This entry finds the biaxial strain in the (001) plane at which the in-plane stress of GaInH6N2F6 (Cm) reaches -1.5 GPa, within 0.1 GPa. Calculations with PET-OMat-S+D3(BJ) in UPET 0.3.1 supply each value. Only the settings -2, -1, +1 and +2 % are available for this search.

The first run, at -1 %, gives -0.7 GPa. The value so far is too high. Since more stretching needs more tensile stress, the search moves to -2 %, which gives -1.4 GPa. This meets the target of -1.5 GPa within the tolerance, so no further run follows.